The aim is to find the shear strain between [010] and [001] at which the minimum direct gap of MgZnSi2N4 (Pc) reaches 3.81 eV, within 0.01 eV. This is determined from PBE calculations in ABINIT 10.8.3. Results can be obtained for 0, +1.8, +3.6 and +5.4 %, and for no setting in between or beyond.

A first run at 0 % yields 3.88 eV. The first run used the setting at one end of the range. Its value was too high. Only settings on one side are left, so +1.8 % is next. It gives 3.86 eV.

A linear estimate based on the last two runs gives roughly +6.3 %. The next run uses +5.4 %, nearest to that, and yields 3.77 eV. A straight line through the last two runs reaches the target at about +3.8 %. The nearest available setting is +3.6 %, which gives 3.83 eV. Between +3.6 % and +5.4 % no further setting is available, and the target of 3.81 eV falls between their results. Neither is close enough. +3.6 % comes nearest with 3.83 eV. A linear estimate puts the target at roughly +4.2 %.